Which of the films that contain iron has the wanted net spin moment per atom

There are 10 films that contain iron to choose from. We want one with a net spin moment per atom of 1.05 μB, give or take 0.05 μB. We calculate one candidate at a time with PBEsol in GPAW. We already have the density of states near the Fermi level for each candidate from earlier calculations. Here they are.

```
candidate       crystal structure                     film  DOS within 0.2 eV of the Fermi level (states/eV per atom)
MnFe(110)               CsCl type                    5.9 Å                                                        1.5
Fe3Ni2(0001)                 R-3m                    8.1 Å                                                        1.2
Fe2Pt3Si(110)                   –  11 Å, Si at the surface                                                        0.6
FeMo2(11-20)            CdI2 type                   10.9 Å                                                        0.9
Fe3Ni2Pt3(111)                  –   8 Å, Pt at the surface                                                        0.9
KMnFeAs2(110)                Cmme                    7.3 Å                                                        0.7
FeNiPt2(110)                 Pmmm                    6.5 Å                                                        1.1
MnFeNiPd(110)                Pmm2                    8.5 Å                                                        0.8
FePd3(111)             Cu3Au type                    4.4 Å                                                        1.0
FeB(001)                     Cmcm                    7.4 Å                                                        0.8
```

I used a trend from earlier results for films that contain iron. In these, a higher density of states near the Fermi level mostly comes with a larger net spin moment per atom.

1. The first candidate is FeNiPt2(110). Its net spin moment per atom comes out as 1.14 μB.
2. The value is too high, so the next crystal needs a lower density of states near the Fermi level. We try FePd3(111) (1.0 states/eV per atom) and get 1.04 μB.

The value is close enough to 1.05 μB. This crystal is the answer.